This search covers 9 crystals of space group P-43m and targets a transverse speed of sound of 1.73 km/s within 0.20 km/s. The transverse speed of sound is calculated for each candidate in turn, with r2SCAN in GPAW 26.7.0. The table below lists the volume per atom for every candidate, taken from earlier calculations.

```json
[
  {"candidate": "SnC7", "volume per atom (Å³)": 8.070},
  {"candidate": "ZnCd3S4", "volume per atom (Å³)": 23.701},
  {"candidate": "Zn4TeSe3", "volume per atom (Å³)": 23.978},
  {"candidate": "Li3SbS4", "volume per atom (Å³)": 29.024},
  {"candidate": "Mg4Se3S", "volume per atom (Å³)": 25.356},
  {"candidate": "Si3C5", "volume per atom (Å³)": 9.190},
  {"candidate": "Al4AsP3", "volume per atom (Å³)": 21.144},
  {"candidate": "ZnCd3Te4", "volume per atom (Å³)": 33.190},
  {"candidate": "AlGa3Sb4", "volume per atom (Å³)": 28.906}
]
```

Earlier results for crystals of space group P-43m show that those with a larger volume per atom mostly have a lower transverse speed of sound, which guides our choice among them.

1. Starting with Mg4Se3S, we obtain a transverse speed of sound of 2.48 km/s.
2. The value is above the target. The next candidate should have a larger volume per atom. AlGa3Sb4 has 28.906 Å³, and it gives 2.57 km/s.
3. Against expectation, AlGa3Sb4 moved the result away from the target. The volume per atom is clearly only part of the picture, and we continue. To bring the value down, the search moves to a larger volume per atom and takes ZnCd3Te4 (33.190 Å³), which gives 1.70 km/s.

This is the crystal we were after, which completes the search.